# Choice of share of As replaced by P for a target density in Zn2Sn2SbAs3 (C2)

At what share of As replaced by P does Zn2Sn2SbAs3 (C2) have a density of 5.036 g/cm³, to within 0.020 g/cm³? I find out with calculations in VASP, using PBEsol. For this question I am restricted to runs at 0, 33.3, 66.7, 83.3 and 100 %.

The first run, at 33.3 %, gives 5.415 g/cm³. This lies too high, but from one point I cannot tell which way the setting should move. A second run at 66.7 % gives 5.216 g/cm³.

A straight line through the last two runs reaches the target at about 97 %. The nearest setting available is 100 %, which gives 4.994 g/cm³. With the target enclosed by the runs at 66.7 % and 100 %, I take 83.3 % from the interval between them and obtain 5.106 g/cm³. No available setting meets the target. The neighbouring settings 83.3 % and 100 % give results on either side of 5.036 g/cm³, and neither is close enough. I report 100 % as the closest, with 4.994 g/cm³, and estimate by linear interpolation that the target would be reached at about 94 %.